Finding the biaxial strain in the (11-20) plane that gives TaNbC (P-3m1) a chosen strain normal to the plane

The task is to find the biaxial strain in the (11-20) plane at which the strain normal to the plane of TaNbC (P-3m1) reaches 1.04 %, within 0.10 %. We answer this with r2SCAN calculations in the unnamed code. Calculations are available only at the following settings: -1.5, -0.75, +0.75 and +1.5 %.

The first run, at +0.75 %, gives -0.48 %.

So far the result is too low, and a crystal that is stretched in a plane usually gets thinner across it. The search therefore moves to -0.75 %, on the side that corrects this, and obtains 0.59 %.

A linear estimate based on the last two runs points to about -1.38 %. At -1.5 %, the closest setting available, we obtain 1.01 %.

This meets the target within the tolerance, and the search is complete after three runs.